This section shows how to search a set of 14 crystals of two elements for a maximum zone-centre phonon frequency without LO shift of 1906.2 cm⁻¹, within 60.0 cm⁻¹. The maximum zone-centre phonon frequency without LO shift of each candidate is calculated in turn with PBEsol in VASP.

The table below lists the mean nearest-neighbour distance of each candidate, as known from earlier calculations.

| candidate | mean nearest-neighbour distance (Å) |
|---|---|
| TaO (rock salt) | 2.224 |
| LuBr2 (fluorite) | 2.938 |
| NiAu4 (Im-3m) | 2.463 |
| NbAl2 (I4/mmm) | 2.734 |
| ZnN2 (I4/mmm) | 1.381 |
| Fe3Ge (Cu3Au type) | 2.534 |
| TiO (NiAs type) | 2.136 |
| CaCl2 (Pnnm) | 2.719 |
| Ga2Ir (P4/mmm) | 2.560 |
| PbO2 (Pbcn) | 2.145 |
| TaPd2 (Immm) | 2.761 |
| CaN2 (I4/mmm) | 1.612 |
| YNi3 (Cu3Au type) | 2.683 |
| NiO (rock salt) | 2.056 |

For crystals of two elements, earlier results suggest a simple rule: where the mean nearest-neighbour distance is larger, the maximum zone-centre phonon frequency without LO shift is mostly lower. We let this rule guide the search.

We begin with CaN2. Its maximum zone-centre phonon frequency without LO shift comes out as 1568.8 cm⁻¹. This is too low, so we next choose a crystal with a smaller mean nearest-neighbour distance: ZnN2, whose mean nearest-neighbour distance is 1.381 Å. It gives 1895.2 cm⁻¹. We have found a suitable crystal: ZnN2, with 1895.2 cm⁻¹. This took two runs altogether.